# Selecting a crystal by formation energy among crystals of space group Pmmm

The aim is to find, among 13 crystals of space group Pmmm, one with a formation energy of −2.03 eV/atom, within 0.10 eV/atom. Candidates are calculated one at a time with AM05 in SIESTA. Each candidate's mean nearest-neighbour distance, known from earlier calculations, is given in the following table.

| candidate | mean nearest-neighbour distance (Å) |
|---|---|
| Hf2NbWGe8 | 2.7639 |
| ZrTiH2 | 1.9072 |
| TiNbMo2N4 | 2.1256 |
| ZrHf3N4 | 2.2443 |
| ZrHf2SiO8 | 1.9727 |
| NbV2WGe8 | 2.6646 |
| ZrHfSiGeO8 | 1.9308 |
| LiLaCdSb2 | 2.9998 |
| Ta2NbWGe8 | 2.7338 |
| NbWMo2Ge8 | 2.6941 |
| Hf2TiNbN4 | 2.1872 |
| TiGeO4 | 1.9218 |
| Zr2TiNbN4 | 2.2024 |

In earlier results for crystals of space group Pmmm, crystals with a larger mean nearest-neighbour distance mostly show a higher formation energy, and the candidates are chosen accordingly.

First, NbWMo2Ge8 is calculated, giving −0.20 eV/atom.

ZrHf2SiO8 follows, as its mean nearest-neighbour distance of 1.9727 Å is smaller and the last result was too high. The result is −3.13 eV/atom.

Drawing a straight line through the last two results points to a mean nearest-neighbour distance of about 2.2435 Å. ZrHf3N4, with 2.2443 Å, is nearest among those left and gives −2.04 eV/atom.

This matches the target of −2.03 eV/atom within the tolerance, and after three runs the crystal sought has been found.